**Finding the biaxial strain in the (0001) plane that gives TaV2MoCN3 (P3m1) a target mean nearest-neighbour distance**

For TaV2MoCN3 (P3m1), we search for the biaxial strain in the (0001) plane that gives a mean nearest-neighbour distance of 2.1487 Å within 0.0020 Å, using MACE-MPA-0 in MACE 0.3.16. The data set contains runs at -2.4, -1.2, 0, +1.2 and +2.4 % only.

A first run at -1.2 % returns 2.1140 Å. So far the result is too low. Because stretching a crystal usually moves its atoms apart, the next run uses +1.2 % and obtains 2.1354 Å. A linear estimate from the last two runs puts the target near +2.7 %. We run at +2.4 %, the closest setting available, and obtain 2.1473 Å. The target, 2.1487 Å, is reached within the tolerance, and the search stops.

Here, in chronological order, are all the runs covered above.

```
strain (%)  mean nearest-neighbour distance (Å)
-1.2                                     2.1140
1.2                                      2.1354
2.4                                      2.1473
```